### Search among crystals that contain selenium for a target maximum instantaneous d-shell moment

Of 16 crystals that contain selenium, which reaches a maximum instantaneous d-shell moment of 1.88 μB, within 0.10 μB? Calculations with PBEsol+DMFT in w2dynamics answer this, one candidate at a time. All calculations used structures relaxed earlier with r2SCAN+rVV10. The calculations assume a paramagnet at 600 K.

Earlier calculations provide the maximum lasting d-shell moment listed below for each candidate.

| candidate | max. lasting moment of a d shell (μB) |
|---|---|
| NiSe2 (P6_3/mmc) | 0.1 |
| NbSnSe2S2 (P-3m1) | 0.2 |
| VSe2 (P6_3/mmc) | 0.6 |
| TiMoSe2S2 (P3m1) | 0.1 |
| TiPt2Te3Se3 (P3m1) | 0.2 |
| Ga2Fe2Se5 (P-3m1) | 3.8 |
| VSnSe4 (C2/m) | 1.0 |
| VMnSn2Se8 (P-1) | 3.3 |
| Ti2TeSe2S (P3m1) | 0.1 |
| MoSe2 (CdI2 type) | 0.1 |
| Pt2MoTe3Se3 (P3m1) | 1.0 |
| ZrVSe4 (P2/m) | 1.1 |
| Nb2Te2SeS (P3m1) | 0.3 |
| NiSe2 (CdI2 type) | 0.1 |
| NiSe2 (Pa-3) | 0.2 |
| TiNbSe2S2 (P-3m1) | 0.2 |

Earlier results for crystals that contain selenium show that a larger maximum lasting d-shell moment mostly goes with a larger maximum instantaneous d-shell moment. This guides the choice of candidates.

The search starts with NiSe2 (Pa-3), which gives 1.08 μB.

The value falls short of the target, so the next candidate has a larger maximum lasting d-shell moment. ZrVSe4, at 1.1 μB, gives 2.03 μB.

The value lies above the target, so Pt2MoTe3Se3 is chosen for its smaller maximum lasting d-shell moment, 1.0 μB. It yields 2.12 μB.

Against the rule of thumb, Pt2MoTe3Se3 moved the result away from the target. The maximum lasting d-shell moment does not decide alone. We are above the target, so we move to a smaller maximum lasting d-shell moment and take VSe2 (0.6 μB). The result is 1.87 μB.

This is within the tolerance, and the search stops at this crystal after four runs.